Using SevenNet-0 in SevenNet 0.13.0, the Debye temperature is calculated candidate by candidate until one of the 11 crystals that contain aluminium comes within 20 K of 314 K.

For each candidate, the table gives the mean atomic mass, which is known beforehand.

```
candidate     structure  mean atomic mass (u)
Al4BSb3As2           Cm                    63
Al3In5O12            P1                    42
AlB2BiO6             C2                    35
AlGaIn2Se6        P-6m2                    80
TiAl2Ir           I-4m2                    74
Mg2Al3InO8           Cm                    27
Al4As3P           Pm-3m                    45
Al4SiSnO10         Amm2                    26
Sc2Al3In2N7         R3m                    36
AlCoCu2           P-3m1                    53
YAl4Ga4InN10         Pm                    37
```

Guided by earlier results for crystals that contain aluminium, the search assumes that a higher mean atomic mass mostly means a lower Debye temperature.

The first candidate is Mg2Al3InO8, and its Debye temperature comes out as 597 K.

Too high. The search turns to AlCoCu2, whose mean atomic mass of 53 u is higher, and finds 374 K.

Following a straight line through the previous two results, a mean atomic mass of about 60 u should hit the target. The candidate nearest to that is Al4BSb3As2 (63 u), giving 267 K.

Search result: no match. Based on the results so far and the rule that guided the search, the wanted crystal should have a mean atomic mass between 53 u and 63 u, but none of the untried candidates falls in that range. The closest value came from Al4BSb3As2, at 267 K.